Among 11 point defects in crystals that contain tin, we want the one that reaches a change in volume per atom of -3.649 %, within 0.200 %. We compute the change in volume per atom with PBE+D3(BJ) in VASP, one crystal after another.

The table below collects the distance to the site's neighbours of each candidate, as earlier calculations give it.

| candidate | crystal structure | defect | mean distance to neighbours (Å) |
|---|---|---|---|
| GeSn4Se5S5 | P3m1 | 8.33% Bi | 2.84 |
| Sn4Se3S5 | P3m1 | 25% Ta | 2.53 |
| TiSnS4 | P-3m1 | N-doped, −0.8% biaxial strain in the (0001) plane, cell of 24 atoms | 1.94 |
| PtSn3S8 | C2/m | Cl-doped, cell of 24 atoms | 2.76 |
| TiSn3Se4S4 | P3m1 | Sb-doped, cell of 36 atoms | 2.72 |
| HfSn3Se8 | P2/m | S-doped, cell of 24 atoms | 2.61 |
| TiSn2Se2S4 | Cm | 16.7% Cl | 2.70 |
| Sn3Se5S | P3m1 | Cl-doped, cell of 36 atoms | 2.81 |
| HfSn2SeS5 | P3m1 | 5% Sb | 2.93 |
| TiSn3Se8 | C2/m | 6.25% Sb | 2.73 |
| Sn2Te2SeS | P3m1 | Sb-doped, cell of 24 atoms | 2.69 |

If we look at earlier results for point defects in crystals that contain tin, a larger distance to the site's neighbours mostly comes with a larger change in volume per atom. We choose the next candidate with that in mind.

We begin with TiSn3Se8 with 6.25% Sb and get 4.541 %. Since we're above the target, we try Sn4Se3S5 with 25% Ta, with its smaller distance to the site's neighbours of 2.53 Å. It gives -3.768 %. Here we find it: this is the crystal we are after.